We want to find the biaxial strain in the (0001) plane at which AlP (NiAs type) has a maximum zone-centre phonon frequency without LO shift of 442.9 cm⁻¹, allowing 0.9 cm⁻¹ either way. Each run is a calculation with PBE in SIESTA. Runs are available at -0.5, 0, +0.5 and +1 % and at no other settings.

Starting at 0 %, the calculation returns 430.7 cm⁻¹. This falls short of the target. To find out which way to move, we make a second run at -0.5 %, which gives 423.9 cm⁻¹.

Drawing a straight line through the last two results, we expect the target near +0.90 %. We run at +1 %, the closest setting we can use, and get 442.8 cm⁻¹. That is within the tolerance, and no further runs are needed.

It helps to collect all the runs in one place, so the table below gives them in the order they were made.

```
strain (%)  max. phonon at Γ, no LO shift (cm⁻¹)
0                                          430.7
-0.5                                       423.9
1                                          442.8
```